### Selecting among crystals that contain oxygen by density

Goal: a density of 2.82 g/cm³, within 0.20 g/cm³, among 15 crystals that contain oxygen. Candidates are calculated singly with MACE-MPA-0 in MACE.

The mean atomic mass of each candidate is already known and is listed below.

\begin{tabular}{lr}
\hline
candidate & mean atomic mass (u) \\
\hline
Li4SO (P4/mmm) & 12.64 \\
LiTaNbAgO6 (C2) & 48.47 \\
K3Ba2NaSn2O8 (P1) & 48.77 \\
TaVMoO8 (Cm) & 41.44 \\
SrZrTeO2 (P4/mmm) & 67.69 \\
Bi4TeSO4 (P4/nmm) & 105.96 \\
Li8ZrO6 (R-3) & 16.18 \\
MgZn4CdO6 (P3) & 41.19 \\
ZrHfTi2O8 (Imm2) & 41.12 \\
SrHf2SnO6 (P4/mmm) & 65.93 \\
KYHf2O6 (Amm2) & 58.10 \\
ZrSiGe2O8 (C2/m) & 32.71 \\
Si2SnO6 (C2) & 30.10 \\
TaSbP4O10 (Pc) & 36.66 \\
NaLu2CuO4 (I-4m2) & 62.56 \\
\hline
\end{tabular}

For crystals that contain oxygen, earlier results link mean atomic mass and density: where the mean atomic mass is higher, the density is mostly higher. This trend guides the choice. Starting with Si2SnO6, the density comes out as 3.36 g/cm³. This is too high, so the next candidate has a lower mean atomic mass: Li8ZrO6, at 16.18 u. It gives 2.91 g/cm³. The match is within the tolerance, so the search over crystals is complete.